The strain along [0001] under uniaxial stress that gives Al2GaInP4 (R3m) a chosen uniaxial stress

For Al2GaInP4 (R3m), the uniaxial stress depends on strain along [0001] under uniaxial stress. The aim is a value of 0.95 GPa, within 0.20 GPa. The calculations are done with PBEsol in VASP 6.6.1. The settings at which a calculation may be performed are restricted to -1.5, -0.75, +0.75 and +1.5 %.

The search begins at +1.5 %. There the value is 2.07 GPa. So far the result was too high. It is known that more stretching needs more tensile stress. That pointed to −0.75 % as the next setting. The run gave −1.05 GPa. A linear estimate puts the target near +0.69 %. The nearest setting available is +0.75 %. There the result is 1.04 GPa. The result 1.04 GPa at +0.75 % is close enough to 0.95 GPa. It took three runs to get there.